**Biaxial strain in the (110) plane as a means of setting the mean nearest-neighbour distance of WSi2 (I4/mmm)**

This entry records the search for the biaxial strain in the (110) plane at which the mean nearest-neighbour distance of WSi2 (I4/mmm) reaches 2.5846 Å, within 0.0010 Å. Each run is a PBEsol calculation performed in VASP 6.6.1. Calculations are available only at the following settings: -0.5, 0, +0.5 and +1 %.

The first run, at 0 %, gives 2.5966 Å.

So far the result is too high. It is known that stretching a crystal usually moves its atoms apart. The search therefore moves to −0.5 %, which yields 2.5852 Å.

The deviation from the target is within the tolerance, and the search stops here.